## Search over pressure for a chosen volume per atom of ZrTiS4 (P-4m2)

Calculations with PET-OMat-S in UPET are used to find the pressure at which ZrTiS4 (P-4m2) has a volume per atom of 18.48 Å³, within 0.07 Å³. Calculations can be performed at 0, 2, 4, 6 and 8 GPa only.

The search starts at 4 GPa, where the result is 18.84 Å³. The current value is too high. Since pressure lowers the volume per atom, the next run uses 8 GPa, which gives 18.23 Å³. From the last two runs, a linear estimate places the target at about 6.4 GPa. At 6 GPa, the nearest setting available, the result is 18.52 Å³. The target of 18.48 Å³ is met within the tolerance after three runs.